The aim of this numerical experiment is to find the strain along [1-100] under uniaxial stress at which the volume per atom of C (R-3m) reaches 8.759 Å³, within 0.004 Å³, using GFN1-xTB calculations in tblite. Only the settings -0.5, 0, +0.5 and +1 % are admissible in the runs, which means that the search proceeds over these values alone.

We begin at 0 %, where the calculation yields 8.698 Å³. As the current result is too low and stretching a crystal usually gives it more volume, the search continues on the side this indicates, with +0.5 %. That run gives 8.727 Å³. A straight line through the last two runs reaches the target at about +1.05 %. The nearest available setting is +1 %, and there the calculation gives 8.757 Å³. The search thus ends at +1 %, where the value of 8.757 Å³ agrees with the target within the tolerance. It took three runs.